The task is to find a crystal with a density of 3.1 g/cm³ among 13 crystals that contain phosphorus. A result within 0.1 g/cm³ counts. We run revPBE in Quantum ESPRESSO 7.5, one candidate at a time. The mean atomic mass needs no new calculation. Here are the known values for all candidates.

| candidate | structure | mean atomic mass (u) |
|---|---|---|
| BaRh2P2 | I4/mmm | 81 |
| AlGa2InP4 | P-42m | 51 |
| InP | wurtzite | 73 |
| Fe2PI | P-6m2 | 67 |
| In3SbAsP | P3m1 | 95 |
| B3SbAsP | P3m1 | 43 |
| Co2PI | P-6m2 | 69 |
| SrRh2P2 | I4/mmm | 71 |
| GaP | zinc blende | 50 |
| Ga3SbAsP | P3m1 | 73 |
| GaAlP2 | P-4m2 | 40 |
| GaP | wurtzite | 50 |
| Hf3P2S3 | P-62m | 87 |

We can use a trend seen in crystals that contain phosphorus. Those with a higher mean atomic mass mostly have a higher density.

Candidate one is AlGa2InP4, with a result of 3.7 g/cm³.

Too high, so the next pick has a lower mean atomic mass. That is B3SbAsP, at 43 u, and it comes out at 4.9 g/cm³.

With B3SbAsP, we got further from the target, not closer. The rule of thumb failed here. Other factors matter besides the mean atomic mass. The search continues. Since the value exceeds the target, the next candidate should have a lower mean atomic mass. This is GaAlP2, at 40 u, which yields 3.1 g/cm³.

We have found the crystal we were looking for. The search is over.